At which biaxial strain in the (001) plane does the mean nearest-neighbour distance of MgF2 (rutile) reach 1.95 Å, within 0.01 Å? This is answered with r2SCAN+D3(BJ) calculations in the unnamed plane-wave code. Only the following settings can be run: -3.6, -2.4, -1.2 and 0 %.

Starting at -3.6 %, the value comes out as 1.91 Å.

Current value: too low. Because stretching a crystal usually moves its atoms apart, the search moves toward -1.2 %. Result: 1.95 Å.

The result falls within the tolerance. No further runs are needed.